### Searching among sheets that contain sulfur for a chosen band gap

Suppose we need a crystal with a band gap of 0.672 eV, within 0.070 eV, and we have 13 sheets that contain sulfur to choose from. The band gap is calculated with PBE+D3 in SIESTA 5.4.2, one candidate at a time. Before we start, it helps to look at what earlier calculations tell us. The following table gives the mean nearest-neighbour distance for each candidate.

| candidate | form | mean nearest-neighbour distance (Å) |
|---|---|---|
| Sb4SeS5 | 3 layers | 2.750 |
| Sb2S3 | 3 layers | 2.746 |
| LaBiS2O | single layer | 2.540 |
| GaInS2 | single layer | 2.471 |
| SiS2 | single layer | 2.163 |
| Ga2In2Se3S | single layer | 2.558 |
| Bi2S3 | parallel, S over a deeper S | 2.816 |
| GaS | 4 layers | 2.367 |
| Sn4Se3S5 | single layer | 2.654 |
| Sb2TeSeS | 2 layers | 2.900 |
| In2S3 | single layer | 2.609 |
| ZnIn2S4 | single layer | 2.454 |
| ZnGa2S4 | single layer | 2.306 |

A helpful pattern comes from earlier results for sheets that contain sulfur: when the mean nearest-neighbour distance is larger, the band gap is mostly smaller. We use this to decide where to look.

1. Our first choice is GaInS2. Its band gap turns out to be 1.952 eV.
2. The result is too high. Following our rule, we turn to Bi2S3, which has a larger mean nearest-neighbour distance of 2.816 Å, and obtain 0.706 eV.

That is close enough to 0.672 eV, which makes this crystal the one we wanted. We needed two runs to find it.